Selecting a crystal by its elastic constant C11 from among crystals that contain zinc

The task is to find, among 10 crystals that contain zinc, a crystal with an elastic constant C11 of 90.2 GPa, within 10.0 GPa. Candidates are calculated one after another with SevenNet-0 in SevenNet 0.13.0.

For each candidate, the volume per atom has already been calculated. These values are collected in the following table.

| candidate | structure | volume per atom (Å³) |
|---|---|---|
| MgZnGa4N4F4 | F-43m | 12.451 |
| Zn2HgTe2Se | P3m1 | 29.826 |
| ZnNiTe2 | R3m | 26.222 |
| Ba4ZnCdSn2 | R-3m | 37.988 |
| MnZn3 | Cu3Au type | 13.809 |
| ZnSiO3 | R-3 | 9.360 |
| ZnCd3Se4 | P-43m | 28.294 |
| ZnAlPb | P4mm | 22.951 |
| Zn2Cd2SeS3 | P3m1 | 23.918 |
| ZnSiO3 | R3c | 8.715 |

For crystals that contain zinc, earlier results indicate that a larger volume per atom mostly goes with a lower elastic constant C11, and the choice of candidates is guided by this.

1. Starting with ZnSiO3 (R3c), the elastic constant C11 is found to be 438.5 GPa.
2. Since the value lies above the target, Zn2HgTe2Se follows, with its larger volume per atom of 29.826 Å³. It yields 58.5 GPa.
3. From the last two results, a linear estimate places the target near a volume per atom of 28.065 Å³. ZnCd3Se4, with 28.294 Å³, is the nearest candidate left and gives 57.2 GPa.
4. This departs from the rule of thumb: ZnCd3Se4 lies further from the target. The volume per atom is thus not the only factor, and the search proceeds. Since the value lies below the target, ZnNiTe2 follows, with its smaller volume per atom of 26.222 Å³. It yields 58.3 GPa.
5. This is too low, so a crystal with a smaller volume per atom is chosen next: Zn2Cd2SeS3, with a volume per atom of 23.918 Å³. It gives 80.2 GPa.

This crystal is therefore the one that was sought, and the search ends here.